Tuning the density of ZnTe (P6_3mc) through the biaxial strain in the (0001) plane

Which biaxial strain in the (0001) plane brings the density of ZnTe (P6_3mc) to 5.774 g/cm³, give or take 0.010 g/cm³? The answer comes from PBEsol calculations in GPAW. Results are available for -1, 0, +1 and +2 %, and nowhere in between.

A first calculation at +1 % yields 5.696 g/cm³.

The value so far is too low. Since stretching a crystal usually lowers its density, the next run uses 0 %, which gives 5.778 g/cm³. Since this lies within the tolerance of the target, no further runs are needed.